MoTeS (single layer): the share of S replaced by Se required for a specified lattice parameter a

We searched for the share of S replaced by Se that brought the lattice parameter a of MoTeS (single layer) to 3.412 Å, within 0.003 Å, using PBE calculations performed with GPAW 26.7.0. The grid of settings comprised 0, 25, 50, 75 and 100 % only.

Starting at 100 %, we obtained 3.431 Å. Since the result from the extreme setting used first was too high, all remaining candidates lay on one side of it. The run with 50 % followed and yielded 3.395 Å. A linear estimate from the last two runs placed the target near 74 %, so the next run was made at 75 %, the closest available setting. It gave 3.413 Å. This lay close enough to the target of 3.412 Å, and the search stopped after three runs.